Calculations with PBE in GPAW are used to determine the share of In replaced by Al at which the volume per atom of In2AsP (Cm) equals 23.067 Å³, within 0.300 Å³. Runs can be performed at 0, 16.7, 66.7, 83.3 and 100 %, and at no other setting.

Run 1 is made at 100 % and gives 22.214 Å³. The first run used the extreme setting at one end of the available range, and its value was already too low. Only settings on one side of it could therefore raise the value, and the next run used 66.7 %, which gave 23.904 Å³.

The linear estimate from the last two runs is about 83 %. The run is made at 83.3 %, the nearest available setting, and gives 23.062 Å³. This lies within the tolerance of the target value, and the search ends here.